At what biaxial strain in the (001) plane does the volume per atom of TaNb2CoRu8 (Cm) reach 13.922 Å³, within 0.010 Å³? Calculations with PBEsol in VASP answer this question. The available runs are limited to -1.5, -1, -0.5 and 0 %.

Starting at 0 %, we obtain 14.019 Å³.

The current value is too high. Since stretching a crystal usually gives it more volume, the setting should move accordingly. The next run uses -0.5 %. Its value is 13.925 Å³.

This value is close enough to the target of 13.922 Å³. No further run is needed.